I search 14 crystals of space group Pm for a transverse speed of sound of 3.90 km/s, within 0.09 km/s, calculating each candidate in turn with PET-OMat-S in UPET.

Earlier calculations provide the mean nearest-neighbour distance for all candidates, as follows.

```json
[
  {"candidate": "Fe2CoNiB4", "mean nearest-neighbour distance (Å)": 1.96},
  {"candidate": "CoPd3Pt2Si3", "mean nearest-neighbour distance (Å)": 2.41},
  {"candidate": "Mn5Ni4Pt3", "mean nearest-neighbour distance (Å)": 2.59},
  {"candidate": "Ti2V2NiSi3", "mean nearest-neighbour distance (Å)": 2.43},
  {"candidate": "Hf3IrSi4", "mean nearest-neighbour distance (Å)": 2.54},
  {"candidate": "Al3Ga5C6", "mean nearest-neighbour distance (Å)": 2.00},
  {"candidate": "Ta3VB4", "mean nearest-neighbour distance (Å)": 2.11},
  {"candidate": "Ga2In2As3N", "mean nearest-neighbour distance (Å)": 2.33},
  {"candidate": "Pt4SiGe3", "mean nearest-neighbour distance (Å)": 2.46},
  {"candidate": "Ta3CrCN3", "mean nearest-neighbour distance (Å)": 2.16},
  {"candidate": "AlIn7Sb2P6", "mean nearest-neighbour distance (Å)": 2.56},
  {"candidate": "Ni3RuSi3Ge", "mean nearest-neighbour distance (Å)": 2.34},
  {"candidate": "AlIn2AsN4", "mean nearest-neighbour distance (Å)": 1.96},
  {"candidate": "Ni8Si5Ge3", "mean nearest-neighbour distance (Å)": 2.31}
]
```

In earlier results for crystals of space group Pm, the transverse speed of sound mostly went down when the mean nearest-neighbour distance went up. This guides the search.

For Ga2In2As3N, the first candidate, the transverse speed of sound comes out as 2.39 km/s. That is too low, so I take a crystal with a smaller mean nearest-neighbour distance next: Fe2CoNiB4, whose mean nearest-neighbour distance is 1.96 Å. It gives 4.27 km/s. Linear estimate from the last two runs: a mean nearest-neighbour distance of about 2.03 Å. Of those left, Al3Ga5C6 (2.00 Å) is nearest and gives 4.46 km/s. With Al3Ga5C6 the result went the wrong way, which shows that the mean nearest-neighbour distance is not the only factor. I carry on. With the result too high, we chose Ta3CrCN3, whose mean nearest-neighbour distance of 2.16 Å was larger. Its calculation gave 3.96 km/s. With this crystal the search is complete after four runs.